At which biaxial strain in the (010) plane does the in-plane stress of NiSb2 (Pnnm) reach 2.23 GPa, within 0.20 GPa? Calculations with PET-MAD-S 1.6 in UPET 0.3.1 answer this. Keep in mind that the crystal can be computed at -1.6, -0.8, +0.8 and +1.6 % only.

The search begins with a run at +0.8 %, which gives 1.17 GPa. The value so far is too low. Since more stretching needs more tensile stress, the next setting to try is +1.6 %, which gives 2.31 GPa. This is within the tolerance of the target, so the search ends here. If we interpolate between the runs, exactly 2.23 GPa corresponds to about +1.544 %.